Sifting through crystals that contain gallium in pursuit of a given band gap

The task is to find, among 13 crystals that contain gallium, one with a band gap of 0.43 eV, give or take 0.05 eV. Candidates are calculated one by one with PBE in VASP 6.6.1.

For each candidate, the volume per atom has already been calculated. Those values are as follows.

| candidate | structure | volume per atom (Å³) |
|---|---|---|
| Ga4Sb3N | Amm2 | 24.86 |
| Be2GaN2Cl | P-6m2 | 10.13 |
| LaGa2BiO6 | P-3m1 | 14.24 |
| AlGa4P4N | Cm | 18.79 |
| ScGa2InS6 | P-3m1 | 21.46 |
| YGa4N5 | R-3m | 10.77 |
| Ga4Ag4TeSeS6 | P1 | 23.58 |
| SrGa2Sn2 | Imm2 | 27.45 |
| Al3Ga2As2P3 | R3m | 21.93 |
| GaInSbAs | R3m | 30.10 |
| Al3Ga2Sb2As3 | R3m | 26.18 |
| GaBSbP | Pmm2 | 19.43 |
| GaIn2Sb3 | Cmc2_1 | 34.19 |

Among crystals that contain gallium, a larger volume per atom has usually gone together with a smaller band gap. That pattern steers the search. Beginning with LaGa2BiO6, we obtain a band gap of 2.23 eV. To bring the value down, the next choice has a larger volume per atom: GaIn2Sb3, at 34.19 Å³, giving 0.00 eV. A straight line through the last two points suggests a volume per atom near 30.34 Å³. Of those left, GaInSbAs (30.10 Å³) comes closest, and yields 0.00 eV. Since the value is below the target, a crystal with a smaller volume per atom comes next. Ga4Sb3N, whose volume per atom is 24.86 Å³, yields 0.00 eV. Too low, so we turn to a smaller volume per atom, choosing GaBSbP (19.43 Å³), which gives 0.00 eV. To bring the value up, the next choice has a smaller volume per atom: AlGa4P4N, at 18.79 Å³, giving 0.44 eV. This crystal is the one the search set out to find.